Finding the shear strain between [1-100] and [0001] that gives Al5InN6 (P-3m1) a chosen minimum direct gap

The target is a minimum direct gap of 3.393 eV for Al5InN6 (P-3m1), with a tolerance of 0.007 eV. Runs with LDA in GPAW 26.7.0 are made at different values of the shear strain between [1-100] and [0001] until it is met. Runs can be carried out at 0, +1.8, +3.6 and +5.4 %, and at no other setting.

At 0 %, the first calculation gives 3.537 eV. The opening run, at an outermost setting, returned a value above the target. All remaining candidates lie on one side of it. The search continues with +1.8 %, which gives 3.499 eV. A linear estimate based on the two most recent runs gives about +6.8 %. The nearest setting available is +5.4 %, and the result there is 3.394 eV. This lies within the tolerance of the target, and the search ends.

The table below lists all runs described above. They appear in the order in which they were made.

```
strain (%)	minimum direct gap (eV)
0	3.537
1.8	3.499
5.4	3.394
```